For 9 crystals of three elements, the question is which one has a longitudinal speed of sound of 5.65 km/s, give or take 0.06 km/s. The longitudinal speed of sound of each candidate is calculated in turn with SevenNet-0 in SevenNet 0.13.0. Earlier calculations give the mean nearest-neighbour distance for every candidate, as listed here.

| candidate | mean nearest-neighbour distance (Å) |
|---|---|
| Al5Ni3Cu2 (C2/m) | 2.4158 |
| NbInO4 (P2/c) | 1.9815 |
| Li6Hf2S7 (C2/c) | 2.4786 |
| ScAlO3 (R32) | 1.9721 |
| Zn3HgO4 (P3m1) | 2.0286 |
| Mg2Sb2O7 (C2/m) | 1.9370 |
| LuTaO4 (Cmmm) | 2.0309 |
| NiCu2Ag (P4mm) | 2.5364 |
| Ti2CuRu (P4/mmm) | 2.6715 |

The choice of candidates follows a pattern seen in earlier results for crystals of three elements: a larger mean nearest-neighbour distance mostly comes with a lower longitudinal speed of sound.

The search begins with ScAlO3, which gives 9.04 km/s. That is too high, so a crystal with a larger mean nearest-neighbour distance comes next: Ti2CuRu, with 2.6715 Å. It gives 5.41 km/s. Since the value is below the target, a candidate with a smaller mean nearest-neighbour distance is chosen: Li6Hf2S7, at 2.4786 Å. Its result is 4.56 km/s. This does not fit the rule of thumb: the result for Li6Hf2S7 is further from the target, showing that mean nearest-neighbour distance alone does not settle it. The search continues. With the result too low, Al5Ni3Cu2 follows, having a smaller mean nearest-neighbour distance of 2.4158 Å. It gives 5.64 km/s. That makes it the crystal sought, and the search stops after four runs.